How the pressure controls the mean nearest-neighbour distance of SrO (rock salt)

The task is to find the pressure at which SrO (rock salt) has a mean nearest-neighbour distance of 2.56 Å, to within 0.01 Å, using calculations with PBE in SIESTA. The set of possible settings is fixed: runs can be made at 0, 5, 10 and 20 GPa, but not at any other value.

Our first run is at 0 GPa, and it comes out at 2.60 Å.

Our current result is too high, and we know that pressure usually brings the atoms closer together. This tells us which side of the range to search, and the next run, with 5 GPa, gives 2.56 Å.

The result is within the accepted tolerance, so we can stop.